### Searching among crystals of space group C2/m for a wanted formation energy

The task is to find, among 10 crystals of space group C2/m, one whose formation energy is -0.94 eV/atom, within 0.06 eV/atom. Candidates are calculated one after another with PBEsol in CP2K.

We start from the volume per atom of each candidate, known from earlier calculations:

```
candidate,volume per atom (Å³)
TaSN,18.542
KHgO,24.961
BaW2Se6,28.319
HfTa3O8,11.734
Ti3Mo5,15.483
Nb2WSnS8,20.895
KHgSe,30.419
Cd5TeSe4,23.681
V2Cd2O7,14.140
Zr6C5,13.943
```

Earlier results for crystals of space group C2/m point to a trend. A larger volume per atom mostly comes with a higher formation energy, so we pick candidates accordingly. For Ti3Mo5, the first crystal calculated, the formation energy is -0.11 eV/atom. The value is above the target. A smaller volume per atom is therefore sought, and Zr6C5 (13.943 Å³) is calculated next, giving -0.93 eV/atom. This crystal meets the target, and the search ends after two runs.